The biaxial strain in the (110) plane is varied until the volume per atom of AlSb (zinc blende) equals 28.788 Å³ to within 0.060 Å³. Each run is a calculation with PBEsol in the unnamed code. The set of admissible settings is restricted to -1.5, -0.75, 0, +0.75 and +1.5 %.

An initial calculation at 0 % yields 29.177 Å³. The present value is too high. As stretching a crystal usually gives it more volume, the appropriate next setting is −1.5 %. The calculation at this setting gives 28.606 Å³.

Fitting a straight line to the two most recent runs gives an estimate of about −1.02 %. The nearest setting that can be used is −0.75 %, where the result is 28.887 Å³. For the neighbouring settings −1.5 % and −0.75 %, the calculated values enclose the target of 28.788 Å³. Neither is within the tolerance, so the search closes without a result. The closest value, 28.887 Å³, belongs to −0.75 %, and a linear estimate places the target near −1.01 %.